**Biaxial strain in the (0001) plane as a means to set the in-plane stress of ZnBeS2 (R3m)**

PBEsol calculations with Quantum ESPRESSO 7.5 locate the biaxial strain in the (0001) plane giving ZnBeS2 (R3m) an in-plane stress of 1.4 GPa (tolerance 0.3 GPa). The accessible settings are restricted to -1.6, -0.8, +0.8 and +1.6 %.

At −0.8 %, the result is −1.5 GPa. The result so far is too low. Given that more stretching needs more tensile stress, +1.6 % is run next and yields 2.7 GPa. The linear estimate is about +0.86 %. Its nearest available setting, +0.8 %, returns 1.4 GPa. This is within tolerance of the target, and no further runs are needed.